We require the pressure that brings the density of Al2Ga6TeSe7 (P3m1) to 5.0 g/cm³ (tolerance 0.1 g/cm³). Runs were made with UPET 0.3.1 at the PET-OMat-S+D3(BJ) level. For this study, calculations are possible at 0, 2, 4 and 8 GPa and at no other setting.

At 8 GPa the result is 5.6 g/cm³. With the current result too high, the search moves to 4 GPa, because pressure raises the density. The new value is 5.2 g/cm³. A straight line through the last two runs suggests 2.0 GPa. The nearest setting that can be used is 2 GPa, giving 5.0 g/cm³. The result is within tolerance of the target of 5.0 g/cm³, and the search closes here.